Target: a mean nearest-neighbour distance of 2.0083 Å for MgZn4O5 (Cm), within 0.0010 Å. Variable: biaxial strain in the (100) plane. Method: PBE in VASP. The calculations can be done at -2, -1, 0, +1 and +2 % and at no other setting.

A first calculation at 0 % yields 1.9945 Å.

Because stretching a crystal usually moves its atoms apart and the current value is too low, the next setting to try is +2 %. This yields 2.0083 Å.

The result is close enough to the target 2.0083 Å. No further run is needed.